At what share of Hf replaced by Si does the volume per atom of HfO2 (rutile) reach 9.537 Å³, within 0.200 Å³? Calculations with PBEsol in VASP answer this. No setting other than 0, 25, 50, 75 and 100 % is open for a run.

At 50 %, the first result is 10.126 Å³.

This is too high. One run does not show which way to go, so a second run is made at 75 %. It gives 9.039 Å³. 50 % and 75 % are neighbouring settings. The target of 9.537 Å³ lies between their results. Neither result is within the tolerance. The closer one is 75 %, with 9.039 Å³. A straight line between the two results reaches 9.537 Å³ at about 64 %.